## Finding the biaxial strain in the (001) plane that gives Ca2FeClO3 (P4/nmm) a chosen density

We seek the biaxial strain in the (001) plane at which Ca2FeClO3 (P4/nmm) has a density of 3.708 g/cm³, to within 0.006 g/cm³. The answer comes from PBEsol calculations run in VASP. Runs can be carried out at -2, -1, 0, +1 and +2 %, and at no other setting.

The search begins at -1 %, which yields 3.767 g/cm³. Because stretching a crystal usually lowers its density, the search can respond to a value that is too high in a definite way. It continues with 0 %. That run gives 3.743 g/cm³. A straight line through the last two runs reaches the target at about +1.5 %. The nearest available setting is +1 %, which gives 3.711 g/cm³. This lies within the tolerance of the target, and the search ends.